A worked example: screening crystals of three elements by maximum zone-centre phonon frequency without LO shift

The task is to pick, from 13 crystals of three elements, a crystal whose maximum zone-centre phonon frequency without LO shift is 162 cm⁻¹, give or take 10 cm⁻¹. Each candidate is calculated in turn with PBEsol, using GPAW.

The following table gives the mean atomic mass of each candidate. These values are known before the search begins.

| candidate | mean atomic mass (u) |
|---|---|
| TiPtGe (half-Heusler) | 105 |
| NaIrSi3 (I4mm) | 60 |
| MnZnS2 (P-3m1) | 46 |
| MnZnTe2 (P-3m1) | 94 |
| ZrPtGe (half-Heusler) | 120 |
| AlCuAg (Pmmm) | 66 |
| NaLiS2 (P3m1) | 24 |
| LiAsSe2 (C2/m) | 60 |
| SrZrBi2 (R-3m) | 149 |
| Zn3SnO4 (P3m1) | 47 |
| Li2CuSb (F-43m) | 50 |
| LiBiCl6 (R-3) | 54 |
| ZrIrSi3 (I4mm) | 74 |

When we choose among the candidates, a pattern from earlier results helps. In crystals of three elements, those with a higher mean atomic mass mostly have a lower maximum zone-centre phonon frequency without LO shift.

The first candidate is Li2CuSb. Its maximum zone-centre phonon frequency without LO shift comes out as 370 cm⁻¹. Since the value exceeds the target, the next candidate should have a higher mean atomic mass. The calculation for TiPtGe, whose mean atomic mass is 105 u, gives 249 cm⁻¹. The last two results define a straight line, and that line meets the target at a mean atomic mass of about 145 u. Of the remaining candidates, SrZrBi2, with 149 u, is the best match. It gives 160 cm⁻¹. This lies close enough to 162 cm⁻¹, so the search ends with this crystal after three runs.